Search over pressure for a target density of LaLuAl2O6 (P4/mmm)

This search looked for the pressure that brought the density of LaLuAl2O6 (P4/mmm) to 7.76 g/cm³, within 0.02 g/cm³, using PBEsol calculations in VASP 6.6.1. Runs were possible only at 0, 2.5, 5, 7.5 and 10 GPa.

The search began at 0 GPa, which gave 7.51 g/cm³.

At this point the result was too low. It is known that pressure raises the density, so the search moved to 2.5 GPa. This gave 7.60 g/cm³.

The straight line through the two latest points met the target at about 6.9 GPa. At 7.5 GPa, the nearest available setting, the result was 7.76 g/cm³.

Since this lay within the tolerance, the search was complete.